Using MACE 0.3.16 with MACE-MPA-0, we search for the biaxial strain in the (010) plane that brings the volume per atom of SiGe (Cm) to 21.968 Å³ within 0.050 Å³. Calculations are available only at -1.6, -0.8, 0, +0.8 and +1.6 %.

We begin at 0 % and obtain 21.740 Å³.

The value is too low. Since stretching a crystal usually gives it more volume, the next setting is +0.8 %, which gives 21.986 Å³. This meets the target of 21.968 Å³ within tolerance, ending the search after two runs.